The aim of this series of runs is to find the strain along [100] under uniaxial stress at which the mean nearest-neighbour distance of WMo5 (P2/m) reaches 2.6766 Å, within 0.0020 Å. Each run is a PBEsol calculation in VASP. The settings available for runs are -1.5, -1, -0.5 and 0 %, and each run uses exactly one of them.

The search begins at 0 %, where the result is 2.7110 Å. The value so far was too high, and since stretching a crystal usually moves its atoms apart, the search moved to -0.5 %, which gave 2.7033 Å. The previous step was in the right direction but too small. A run further on, at -1 %, returns 2.6897 Å. A straight line through the last two runs reaches the target at about -1.48 %. The nearest available setting is -1.5 %, and the run there gives 2.6761 Å. This meets the target of 2.6766 Å within the tolerance, and the search stopped after four runs in total.